### Target volume per atom of Ti3SiC2 (P6_3/mmc): search over the pressure

This search seeks the pressure for which the volume per atom of Ti3SiC2 (P6_3/mmc) equals 11.734 Å³ within 0.020 Å³. All runs are HSE06 calculations in the unnamed code. Only the settings 0, 1.5, 3 and 6 GPa are available for calculation.

The search starts at 0 GPa, which gives 11.816 Å³.

The search has so far given a value that is too high. We used the fact that pressure lowers the volume per atom to choose the next setting. That setting is 1.5 GPa. The result is 11.731 Å³.

This is within the tolerance. The search is complete.